Our aim was to tune the pressure until the band gap of CO2 (Cmce) came within 0.060 eV of 9.172 eV. All runs were done in VASP 6.6.1 with mBJ. All crystal structures come from an earlier relaxation with HSE06+D3. The runs were limited to 0, 2, 4 and 6 GPa, so no other settings were available to us.

The first run, at 4 GPa, gives 8.814 eV.

This is lower than we want, and we need a second point to see which way to go. At 6 GPa we get 8.558 eV.

Following a straight line through the two latest points, the target should be at roughly 1.2 GPa. At 2 GPa, the closest setting available, we get 9.135 eV.

That lies within the tolerance of the target, so no more runs are needed.